This memo describes a search among 12 crystals of space group Pmm2 for one with a minimum direct gap of 1.264 eV, within 0.040 eV. Candidates are calculated one by one with PBEsol in the unnamed plane-wave code.

The following table summarises the formation energy of the candidates, taken from earlier calculations.

```
candidate,formation energy (eV/atom)
Al3InAsP3,-0.440
Sr2NbInS6,-1.228
CdPbSeS,-0.407
ZrTiGe2O6,-2.265
MgZn5S6,-0.922
Zn4SeS3,-0.784
MgZn5Te6,-0.462
AlGa2InSb4,-0.096
HfTi2GeO8,-2.729
BaSrHfPbO6,-2.559
Ca2TaBiO6,-2.431
MgZn5Se6,-0.753
```

Among crystals of space group Pmm2, a higher formation energy has in earlier results mostly gone with a smaller minimum direct gap. The choice of candidates is guided accordingly.

The initial candidate is HfTi2GeO8, which gives 2.453 eV. Since the result exceeds the target, the next candidate should have a higher formation energy. This is Zn4SeS3 (-0.784 eV/atom), which gives 1.736 eV. To lower the result, the next crystal has a higher formation energy: AlGa2InSb4, at -0.096 eV/atom. Its calculation gives 0.147 eV. A linear estimate from the last two results places the target near a formation energy of -0.580 eV/atom. The closest remaining candidate is MgZn5Te6, at -0.462 eV/atom. Its result is 1.336 eV. Using a linear estimate from the last two results, the target corresponds to a formation energy of about -0.440 eV/atom. Al3InAsP3 is closest with -0.440 eV/atom, and its calculation yields 1.433 eV. Against the expected tendency, Al3InAsP3 gives a result further from the target. The formation energy evidently does not determine the outcome on its own, and the search proceeds. With the result too high, a candidate with a higher formation energy is selected, namely CdPbSeS at -0.407 eV/atom. It yields 1.256 eV. This crystal matches the target of 1.264 eV within the tolerance. The search ends after six runs.